Which of the crystals that contain tin meets the longitudinal speed of sound requirement

This memo describes a search among 11 crystals that contain tin for a crystal whose longitudinal speed of sound is 2.94 km/s, within 0.20 km/s. Each candidate is calculated in turn with PBEsol in VASP. The following table gives the mean nearest-neighbour distance of the candidates, based on earlier calculations.

```
candidate  structure  mean nearest-neighbour distance (Å)
MnSn2         P4/mmm                                2.764
Sn4Te3Se      P4/mmm                                3.061
LiPdSn2      Heusler                                2.891
Mg2SnSe3        Immm                                2.746
Na2AuSn        F-43m                                3.009
Si3Ge5Sn2      I-4m2                                2.462
Ge5Sn3         P-43m                                2.553
K2SnCl6        Fm-3m                                2.679
Hf3Sn3N8          R3                                2.039
Si5SnN8         R-3m                                1.841
SiGe2SnO8         P2                                1.846
```

For crystals that contain tin, earlier results indicate that the longitudinal speed of sound is mostly lower where the mean nearest-neighbour distance is larger. The choice of candidates follows this trend.

The first candidate is LiPdSn2, and its longitudinal speed of sound comes out at 3.58 km/s. Since the value is too high, the next choice is Na2AuSn, with a larger mean nearest-neighbour distance of 3.009 Å. The result is 3.04 km/s. With this result, the search for a crystal near 2.94 km/s is complete.